For Ga2InN3 (Cm), we search for the share of Ga replaced by Al that gives a formation energy of -0.7395 eV/atom within 0.0300 eV/atom. The calculations use PBEsol+D3(BJ) in SIESTA. Calculations are possible at 0, 25, 50, 75 and 100 % and at no intermediate or further settings.

Our first run uses 50 % and returns -0.8722 eV/atom. To find the direction from a value that is too low, we add a run at 25 %, which yields -0.7314 eV/atom.

With this value inside the tolerance, no further run is needed. An interpolation between the runs places exactly -0.7395 eV/atom at about 26.4 %.